## Candidates among crystals of space group Pmn2_1 for a specified shear modulus

This brief looks among 15 crystals of space group Pmn2_1 for one with a shear modulus of 147.0 GPa, with a tolerance of 5.0 GPa. Runs use MACE-MPA-0 in MACE, one candidate at a time.

I start from the volumes per atom of the candidates, which earlier calculations provide:

| candidate | volume per atom (Å³) |
|---|---|
| HfNb2MnP2 | 15.1 |
| TiSiO4 | 9.3 |
| Li2CdSiO4 | 11.6 |
| TiNbO4 | 11.5 |
| Li2ZnSnS4 | 21.9 |
| Si2SnC | 18.3 |
| GaAlSb2 | 29.8 |
| CoPtSi2 | 13.5 |
| AlPtIrAs | 16.0 |
| NiRuSi2 | 13.1 |
| Al2SbAs | 26.3 |
| HfCo2MoSi2 | 13.3 |
| ZrHfCN | 12.3 |
| AlNi2As | 13.5 |
| Ti2PdPtSi2 | 14.9 |

Guide for the choice: in earlier results for crystals of space group Pmn2_1, crystals with a larger volume per atom have mostly had a lower shear modulus.

1. The search begins with HfNb2MnP2, with a shear modulus of 64.2 GPa.
2. Below the target, so the next candidate should have a smaller volume per atom. TiSiO4, at 9.3 Å³, gives 144.1 GPa.

That puts it within the tolerance of the target, so this is the crystal sought, found after two runs.